Target: lattice parameter b of ZrCl4 (P2/c) equal to 6.766 Å (tolerance 0.030 Å). Varied: pressure. Method: r2SCAN+D3(BJ), GPAW 26.7.0. The data set contains runs at 0, 1.5, 3 and 6 GPa and at no other settings.

Run 1: 0 GPa, result 7.329 Å. Value so far: too high. Physically, pressure usually shortens the lattice parameters. The search therefore moves to 3 GPa, with the result 6.960 Å.

The last two runs, joined by a straight line, give an estimate of 4.6 GPa. At 6 GPa, the nearest setting available, the result is 6.773 Å. That lies within the tolerance, so no further runs are made.